### Selecting one of the crystals of space group P-6m2 that contain arsenic by its maximum atomic spin moment

This experiment searches 9 crystals of space group P-6m2 that contain arsenic for a maximum atomic spin moment of 2.436 μB, allowing 0.040 μB either way. Each candidate is calculated separately with PBE, using VASP.

The mean nearest-neighbour distance of each candidate is known from earlier calculations and is listed in the table below.

```
candidate	mean nearest-neighbour distance (Å)
Mn2AsCl	2.6197
MgMn6AlGa2As3	2.5647
Mn4Sb3As	2.6767
MgMn6Al2GaAs3	2.5654
Cr2AsP	2.4444
Mn4SbAs3	2.5564
Cr2SbAs	2.6152
Fe6SnAs	2.5439
Mn2SbAs	2.5991
```

A guide for the search comes from earlier results for crystals of space group P-6m2 that contain arsenic. Within this group, a larger mean nearest-neighbour distance mostly goes with a larger maximum atomic spin moment. Candidate 1 is Mn4Sb3As, giving 3.257 μB. The result lies above the target, which points to a smaller mean nearest-neighbour distance. The next candidate is Mn2SbAs, with 2.5991 Å, and it gives 3.031 μB. The value is too high. We move to a smaller mean nearest-neighbour distance and take Fe6SnAs (2.5439 Å), which gives 2.425 μB. The deviation is within the tolerance. The crystal sought has therefore been found after three runs.